Wanted is the biaxial strain in the (111) plane at which the volume per atom of RbAlO2 (Fd-3m) comes to 16.522 Å³, give or take 0.040 Å³. The answer comes from calculations with PET-OMAD-S in UPET 0.3.1. Runs are possible only at -1.6, -0.8, 0, +0.8 and +1.6 %.

At 0 %, the first calculation gives 16.307 Å³.

So far the value is too low. It is known that stretching a crystal usually gives it more volume. This points to +0.8 % as the next setting. The result is 16.503 Å³.

This is within the tolerance of the target. The search ends with two runs in total.